Which of the 11 crystals that contain zinc has a transverse speed of sound of 1.803 km/s, to within 0.090 km/s? The transverse speed of sound is calculated for one candidate at a time with PET-MAD-S 1.6+D3(BJ) in UPET. The candidates and their volume per atom, as found in earlier calculations, are as follows.

```
candidate           volume per atom (Å³)
ZnInAsSe (R3m)                     25.38
ZnMoN2 (P6_3/mmc)                   9.62
ZnCu2SiSeS3 (Cm)                   18.33
Zn3HgSe2S2 (Pmm2)                  22.29
ZnCd4Te4Se (I-4m2)                 31.89
Zn2BeHg3Se6 (Cm)                   24.64
ZnTe (P6_222)                      25.43
Zn5Hg2Te6Se (Imm2)                 28.82
Ba7SrZn4S12 (Pm)                   25.91
ZnSiN2 (R3m)                       10.32
MgZnHgS3 (P3m1)                    22.35
```

Earlier results for crystals that contain zinc show that those with a larger volume per atom mostly have a lower transverse speed of sound, and this guides the choice of the next candidate.

The first candidate is ZnCd4Te4Se, with a calculated transverse speed of sound of 1.620 km/s. The result lies below the target. We therefore move to a smaller volume per atom and try Zn5Hg2Te6Se (28.82 Å³), which gives 1.783 km/s. As this falls within the tolerance, the search ends with this crystal after two runs.